Here are 13 crystals that contain gallium. We want one whose effective electron mass comes to 0.279 mₑ, within 0.010 mₑ. Candidates are calculated one after another with PBE in Quantum ESPRESSO.

The minimum direct gap of every candidate is known from previous calculations. Here they are.

```
candidate     structure  minimum direct gap (eV)
Al3GaIn2N6         P3m1                    0.811
AlGa3P4              Cm                    1.392
GaAlN2            P-4m2                    2.666
ScAl2GaN4            Cm                    3.152
YGaN2              R-3m                    1.705
AlGaO3               R3                    3.767
ScAl2Ga4InN8      I-4m2                    1.686
GaAlN2              R3m                    2.539
Ga7InAs3P5           Cm                    0.763
Zn4GaInO7      P6_3/mmc                    0.972
GaIn2P3            P3m1                    0.417
Lu3GaO6              Cm                    3.022
YAlGaN3              Cm                    2.568
```

The choice of candidates draws on a trend seen in crystals that contain gallium. There, a larger minimum direct gap mostly goes with a larger effective electron mass.

First up is Ga7InAs3P5, with a result of 0.055 mₑ. This is below the target. A candidate with a larger minimum direct gap should help, and GaAlN2 (R3m) has one, at 2.539 eV. Its result is 0.216 mₑ. Drawing a straight line through the last two results suggests a minimum direct gap of about 3.234 eV. Next is ScAl2GaN4, which comes nearest with 3.152 eV. It returns 0.283 mₑ. It lies within the tolerance, so this is the crystal that was sought. The search took three runs.